Hf3GeO8 (Pmm2): matching a target lattice parameter a by adjusting the pressure

The question here is at which pressure the lattice parameter a of Hf3GeO8 (Pmm2) reaches 3.4733 Å, within 0.0020 Å. We answer it with PBEsol calculations in VASP. Runs can be done at 0, 3, 6 and 12 GPa, but not at any setting in between or beyond.

The first run, at 6 GPa, gives 3.4620 Å. The current result is too low. Given that pressure usually shortens the lattice parameters, the setting 0 GPa is the sensible next step, and it yields 3.4856 Å. A linear estimate from the last two runs points to about 3.1 GPa. We use 3 GPa, the nearest setting we can run, and obtain 3.4731 Å. That falls close enough to 3.4733 Å, and the search is done.